Adjusting the biaxial strain in the (001) plane to reach a target density in AgW4 (Fmmm)

The task was to determine the biaxial strain in the (001) plane that brings the density of AgW4 (Fmmm) to 16.95 g/cm³ within 0.04 g/cm³. I used MACE-MPA-0 in MACE 0.3.16 for this. Only the settings -1.2, 0, +1.2 and +2.4 % can be run, and no values in between.

The first run, at 0 %, gave 17.21 g/cm³.

It is known that stretching a crystal usually lowers its density. As the value was too high, the next run used +2.4 %, and the result was 16.83 g/cm³.

On a straight line through the two latest runs, the target falls at about +1.6 %. The run at +1.2 %, the closest available, gave 17.02 g/cm³.

The search ends without a suitable setting. Between the neighbouring settings +1.2 % and +2.4 %, the results enclose 16.95 g/cm³, yet both fall outside the tolerance. The nearest is +1.2 %, at 17.02 g/cm³, and linear interpolation places the target at roughly +1.6 %.